**A crystal with the wanted electron affinity among films with (110) faces**

Which of these 12 films with (110) faces has an electron affinity of 3.69 eV, within 0.10 eV? The electron affinity is calculated with PBE in GPAW 26.7.0, one candidate at a time.

The table below lists the mean nearest-neighbour distance of each candidate, as found in earlier calculations.

| candidate | crystal structure | film | mean nearest-neighbour distance (Å) |
|---|---|---|---|
| BeSiN2(110) | I-42d | 7.2 Å | 1.7066 |
| Ge6As2N4O3(110) | – | 9 Å, As at the surface | 1.8874 |
| NaCl(110) | rock salt | 16.1 Å | 2.7849 |
| GaSb(110) | – | 11 Å, Sb at the surface | 2.6751 |
| PbS(110) | rock salt | 4.2 Å | 2.7267 |
| TiO2(110) | I4_1/amd | 5.4 Å | 1.8254 |
| NaS2(110) | I-42d | 3.4 Å | 2.3181 |
| NaI(110) | rock salt | 11.3 Å | 3.1697 |
| AlAs(110) | zinc blende | 4.1 Å | 2.4159 |
| TaAlO4(110) | C2/m | 7.2 Å | 1.8076 |
| NaC(110) | I4_1/acd | 12.0 Å | 1.9087 |
| NbNO(110) | I4_1md | 9.7 Å | 1.8884 |

In earlier results for films with (110) faces, the ones with a larger mean nearest-neighbour distance have mostly had a smaller electron affinity. We use this to pick the next candidate. A first calculation for NbNO(110) gives an electron affinity of 4.62 eV. That is too high, so next comes a crystal with a larger mean nearest-neighbour distance: AlAs(110), at 2.4159 Å. It gives 3.69 eV. That matches the target of 3.69 eV, so the search ends here.